The question is at which strain along [11-20] under uniaxial stress the Fermi velocity of CoPd (WC type) reaches 3.35 ×10⁵ m/s, within 0.01 ×10⁵ m/s. Calculations with PBEsol in VASP answer it. The available settings are limited to -2.4, -1.2, 0, +1.2 and +2.4 %.

The search starts at 0 %. The result is 3.31 ×10⁵ m/s. This is too low. With one run, the right direction is unknown. The second run uses −1.2 %. Its result is 3.33 ×10⁵ m/s.

A straight line through the two latest runs suggests about −2.4 %. The run is made at −2.4 %, the closest available setting. It gives 3.35 ×10⁵ m/s. The result lies within the tolerance. The search took three runs in total.